Search over the biaxial strain in the (010) plane for ZrTaMn (Imma), target volume per atom 16.353 Å³, tolerance 0.030 Å³. Method PET-OMAD-S, program UPET 0.3.1. Available settings for the runs: -3, -2, -1 and 0 %. No other values can be run.

The first calculation, at 0 %, yields 16.695 Å³. The value is too high. Stretching a crystal usually gives it more volume, so the search moves to −1 %, which gives 16.530 Å³.

A straight line through the last two runs reaches the target at about −2.1 %. Nearest available setting −2 %: 16.334 Å³. The target was 16.353 Å³, and this result is within tolerance. Done.